The pressure is sought at which CdSe (wurtzite) has a Poisson's ratio of 0.422, with a tolerance of 0.003. Calculations with PBEsol in VASP 6.6.1 decide the question. Runs can be performed at 0, 1, 2 and 4 GPa, and at no other setting.

A first calculation at 0 GPa returns 0.370. An extreme setting was used first and gave a value below the target. The search is thus confined to the settings on the opposite side, of which 2 GPa is taken next. It yields 0.400.

Assuming a straight line through the last two results, the target lies near 3.5 GPa. The run is made at the closest available setting, 4 GPa, and gives 0.422. The result lies within the tolerance, so the search ends here.